## Search over share of Cl replaced by H for a given shear modulus of LiCl (rock salt)

The runs below seek the share of Cl replaced by H at which LiCl (rock salt) has a shear modulus of 28.63 GPa, within 0.70 GPa. All of them were carried out with PBEsol in VASP. The settings available for runs are 0, 25, 50, 75 and 100 %, and each run uses exactly one of them.

A first calculation at 25 % returns 25.29 GPa. The value is below the target. Since one run alone does not tell in which direction to go, a second one follows at 75 %, giving 30.60 GPa. According to a linear estimate based on the last two runs, the target is reached at about 56 %. The nearest available setting is 50 %, where the result is 26.97 GPa. No setting met the tolerance. 50 % and 75 % are neighbouring settings whose results lie on either side of the target of 28.63 GPa, but neither comes close enough. The closer of the two is 50 %, with 26.97 GPa, and a straight line between the two results reaches the target at about 61 %.